At which biaxial strain in the (001) plane does the density of ZnS (zinc blende) reach 3.915 g/cm³, within 0.007 g/cm³? Calculations with PET-OMat-S in UPET 0.3.1 answer this. Runs are possible only at -1.5, 0, +1.5 and +3 %.

First run: 0 %, giving 4.004 g/cm³. It is known that stretching a crystal usually lowers its density. With the current value too high, that points to +3 %, and the run there gives 3.911 g/cm³. The target of 3.915 g/cm³ is met within the tolerance, and the search is complete after two runs. For exactly 3.915 g/cm³, interpolation gives about +2.87 %.